# Selecting among crystals of space group Pm-3m by Debye temperature

This search covers 12 crystals of space group Pm-3m. The target Debye temperature is 209 K, with a tolerance of 10 K. One candidate at a time is calculated with PBE, using VASP 6.6.1. We know the mean atomic mass of each candidate in advance. The table shows these values.

<table>
<tr><th>candidate</th><th>mean atomic mass (u)</th></tr>
<tr><td>Ca3GeP</td><td>44.8</td></tr>
<tr><td>La3InB</td><td>108.5</td></tr>
<tr><td>Cd4SeS3</td><td>78.1</td></tr>
<tr><td>K3TlCl4</td><td>57.9</td></tr>
<tr><td>Ca3GeAs</td><td>53.6</td></tr>
<tr><td>Rb8SeS3</td><td>71.6</td></tr>
<tr><td>Na4Br3F</td><td>43.8</td></tr>
<tr><td>Sc3InN4</td><td>38.2</td></tr>
<tr><td>AlNi3C</td><td>43.0</td></tr>
<tr><td>Ca3GeN</td><td>41.4</td></tr>
<tr><td>BaPb3Se4</td><td>134.4</td></tr>
<tr><td>Sc3AlSi</td><td>38.0</td></tr>
</table>

Within crystals of space group Pm-3m, crystals with a higher mean atomic mass mostly show a lower Debye temperature. This comes from earlier results. It guides which candidate we try.

The search begins with Sc3AlSi, which gives 449 K. This is above the target. A higher mean atomic mass should help. Cd4SeS3 has a mean atomic mass of 78.1 u, and its result is 277 K. The result is too high. The search moves to a higher mean atomic mass. The next candidate is La3InB, at 108.5 u. It yields 210 K. The value meets the target of 209 K. The search ends with this crystal.